## The interlayer binding energy of sheets that contain selenium and the search for a target value

The aim is to find, among 12 sheets that contain selenium, a crystal whose interlayer binding energy is 0.409 J/m² within 0.010 J/m². Each candidate is calculated in turn with PBE+D3(BJ) in GPAW 26.7.0. Each candidate's layer spacing is known from earlier calculations and appears in the following table.

```
candidate,form,layer spacing (Å)
Al2TeSe,"turned 180°, Se over Te",8.994
In2SeS,"turned 180°, S over Se",8.944
WSeS,"turned 180°, Se over a hollow",6.318
PtSeS,"turned 180°, Se over Se",5.195
Ga2TeSe,"parallel, Te over Se",8.861
TiSeS,"parallel, S over Ti",6.002
BiSbSe3,"turned 180°, Se over Se",10.496
Bi2TeSe2,"turned 180°, Se over Te",9.879
Bi2Se2S,"parallel, Se over Se",10.376
Bi2Se3,"turned 180°, Se over Se",10.577
ZrTeSe,"parallel, Se over Zr",6.554
ScSbTe2Se,"turned 180°, Te over Sc",9.969
```

Earlier results for sheets that contain selenium show that those with a larger layer spacing mostly have a lower interlayer binding energy, and this guides the choice.

Calculated first, Bi2Se2S gives an interlayer binding energy of 0.224 J/m².

That is too low, so a crystal with a smaller layer spacing comes next: Ga2TeSe, with 8.861 Å. It gives 0.192 J/m².

Against expectation, the value for Ga2TeSe moves off target. Other factors besides layer spacing play a part, and the search goes on. Since the value is too low, TiSeS follows, with its smaller layer spacing of 6.002 Å. The result is 0.439 J/m².

A linear estimate puts the target near a layer spacing of 6.349 Å, so WSeS, the nearest remaining at 6.318 Å, comes next. The result is 0.503 J/m².

The result for WSeS moved away from the target, against the rule of thumb, so layer spacing is not all that counts. The search goes on. Since the value is too high, ZrTeSe follows, with its larger layer spacing of 6.554 Å. The result is 0.408 J/m².

It is therefore the crystal that was sought, and no further candidates need checking.